### Finding the biaxial strain in the (0001) plane that gives MgS (P6_3mc) the wanted density

Here the target is a density of 1.987 g/cm³ for MgS (P6_3mc), within 0.005 g/cm³, and the quantity we vary is the biaxial strain in the (0001) plane. Calculations are done with PBE+D3 in SIESTA 5.4.2. Keep in mind that calculations are available only at -2.4, -1.2, 0, +1.2 and +2.4 %, so the answer has to be one of these settings.

We start at 0 % and obtain 2.034 g/cm³. So far the result is too high. Recall that stretching a crystal usually lowers its density. Following that, we try +1.2 % next and obtain 2.010 g/cm³. Fitting a straight line to the last two results suggests +2.3 %. Rounding to the nearest available setting, we run +2.4 % and get 1.986 g/cm³. The target is met within the tolerance, and the search is complete.